A crystal with a Debye temperature of 189.37 K, within a tolerance of 8.00 K, is sought among 9 crystals that contain arsenic. Calculations are performed one crystal at a time, with PET-OMat-S in UPET. The table below lists the candidates together with their mean atomic mass, which is available beforehand.

| candidate | mean atomic mass (u) |
|---|---|
| In3AgAs2Te2 (P-4m2) | 107.17 |
| AlAs (Pa-3) | 50.95 |
| KPd2As2 (P4/mmm) | 80.36 |
| Nb3AsP2 (Imm2) | 69.26 |
| CdAgAsS3 (Cc) | 65.23 |
| Al4InAs2P3 (R3m) | 46.55 |
| Ga3In2Sb3As2 (Cm) | 95.39 |
| AlInAsP (P3m1) | 61.92 |
| AlIn4As3P2 (R3m) | 77.30 |

Earlier results for crystals that contain arsenic show that those with a higher mean atomic mass mostly have a lower Debye temperature. This is used to guide the choice of candidates.

Starting with Nb3AsP2, a value of 491.36 K was obtained. To bring the value down, the search moved to a higher mean atomic mass: In3AgAs2Te2, with 107.17 u, gave 189.94 K. With this result inside the tolerance, the search among the crystals was concluded after two runs.